## Finding a crystal with a given minimum direct gap among crystals that contain oxygen

The search covers 10 crystals that contain oxygen. The goal is a minimum direct gap within 0.1 eV of 1.2 eV, computed with r2SCAN+rVV10 in the unnamed code for one candidate after another. Before these calculations, the structures were relaxed with r2SCAN. The following table gives the mean atomic mass, already known, for each candidate.

```
candidate   structure  mean atomic mass (u)
CdHClO         P6_3mc                 41.22
GaIn2Cu3O6       C2/m                 48.83
LaMnPO         P4/nmm                 60.21
KLaHf2O6         Amm2                 63.10
TaVMoO8            Cm                 41.44
Bi4PIO4          C2/m                105.78
LaMnAsO        P4/nmm                 71.19
LuNbO4           C2/m                 55.31
SrTiO3         P2_1/m                 36.70
BaTiO3         P2_1/m                 46.64
```

Earlier calculations on crystals that contain oxygen show mean atomic masses and minimum direct gaps mostly moving in opposite directions: a higher mean atomic mass tends to come with a smaller minimum direct gap. The search relies on this.

We begin with CdHClO. Its minimum direct gap comes out as 3.1 eV.

To bring the value down, the next choice has a higher mean atomic mass: KLaHf2O6, with 63.10 u, giving 4.3 eV.

The result for KLaHf2O6 moved away from the target, against the rule of thumb, so the mean atomic mass is not all that counts. The search continues. Since the value exceeds the target, we pick Bi4PIO4, with a higher mean atomic mass of 105.78 u. Its result is 0.7 eV.

Since the value falls short of the target, we pick LaMnAsO, with a lower mean atomic mass of 71.19 u. Its result is 1.2 eV.

This crystal is the match, and the search concludes.